Which of 13 crystals that contain germanium has a formation energy of -0.926 eV/atom, within a tolerance of 0.090 eV/atom? To answer this, the formation energy is computed for each candidate in turn with PBEsol in VASP 6.6.1.

For each candidate the volume per atom is known from prior calculations, as set out below.

| candidate | structure | volume per atom (Å³) |
|---|---|---|
| Mg4Si2GeSnN8 | P1 | 11.7 |
| Zr3Ge3N8 | R3 | 12.5 |
| Si3GeC4 | P3m1 | 10.7 |
| HfSiGeSnO8 | P2 | 10.0 |
| Ge5Sn2Te7 | C2/m | 27.3 |
| Si4GeSn | P3m1 | 22.8 |
| Pt3Ge2 | Cmcm | 16.0 |
| ZnGeCS | Pmm2 | 15.4 |
| PdRuSiGe | P2_1 | 13.8 |
| GeSn5N8 | R-3m | 12.7 |
| TaSi2GeO8 | Pmm2 | 10.9 |
| Ni3RuSi3Ge | Pm | 12.6 |
| AlGePbH | P3m1 | 18.3 |

The choice of candidates rests on earlier findings for crystals that contain germanium, according to which their volumes per atom and formation energies mostly increase together. The initial candidate, AlGePbH, gives a value of 0.141 eV/atom. Because this value is above the target, the next calculation concerns Mg4Si2GeSnN8, whose volume per atom is smaller, at 11.7 Å³. It returns -0.932 eV/atom. This crystal is therefore the one sought, and the search concludes.